**Finding the right pressure for a chosen lattice parameter a in Sr3SbN (Pm-3m)**

We look for the pressure that gives Sr3SbN (Pm-3m) a lattice parameter a of 5.099 Å, within 0.004 Å. Each run is a PBEsol calculation in Quantum ESPRESSO. Runs were possible at a fixed set of settings only. These were 0, 1, 2 and 3 GPa.

The first run is at 0 GPa. It gives 5.131 Å. It is known that pressure usually shortens the lattice parameters. With the value too high, the search turns to 2 GPa. The result there is 5.070 Å. A linear estimate from the last two results points to about 1.0 GPa. We run the closest setting, 1 GPa, and get 5.099 Å. This is close enough to the target of 5.099 Å. The search stops after three runs.